**Matching a wanted mean nearest-neighbour distance across crystals of space group I-4m2**

Which of 12 crystals of space group I-4m2 has a mean nearest-neighbour distance of 2.41 Å, within 0.04 Å? We calculate the mean nearest-neighbour distance for one candidate at a time, with PBEsol in VASP. The mean atomic mass of every candidate is already known. The table lists it.

```
candidate   mean atomic mass (u)
In2SnSe4                      95
Ga2InBi2As                   125
Ge3Pb5C2                     128
Zn2BiSbN4                     65
B7As2N5                       21
Al2GaAsN2                     38
Ti2CO2                        28
MnCoB2                        34
NbRuGe2                       85
In3AsP2                       80
HfBN2Cl                       51
KNaPdH4                       25
```

The choice follows a trend from earlier results for crystals of space group I-4m2: a higher mean atomic mass mostly comes with a larger mean nearest-neighbour distance.

First we calculate In2SnSe4. We get 2.72 Å. This is too high. So we pick a crystal with a lower mean atomic mass: Zn2BiSbN4, with 65 u. It gives 2.26 Å. A straight line through the last two results puts the target at a mean atomic mass of about 75 u. In3AsP2 comes nearest among those left, with 80 u. It gives 2.57 Å. Compare the remaining candidates with the range from 65 u to 80 u. The results so far and the search rule put the wanted mean atomic mass inside this range. No untried candidate lies inside it. The search therefore ends without a result. Of the crystals computed, Zn2BiSbN4 gives the closest value, 2.26 Å.